We look among 9 crystals with the zinc-blende structure for one with a band gap of 1.1 eV, within 0.2 eV. The candidates are calculated one after the other with r2SCANh, using VASP.

The table below lists the volume per atom of each candidate, taken from earlier calculations.

```
candidate  volume per atom (Å³)
KBr                       50.17
RbBr                      57.94
CdTe                      35.28
CdSe                      28.94
ZnS                       19.55
CaSe                      35.27
ZnSe                      22.72
KCl                       43.14
GaSb                      28.62
```

The choice is guided by earlier results for crystals with the zinc-blende structure, in which those with a larger volume per atom mostly have a larger band gap as well.

The first candidate is RbBr, whose band gap comes out as 5.3 eV.

As the result lies above the target, the next choice is GaSb, with a smaller volume per atom of 28.62 Å³. It gives 1.0 eV.

That matches the target, 1.1 eV, and the search ends here.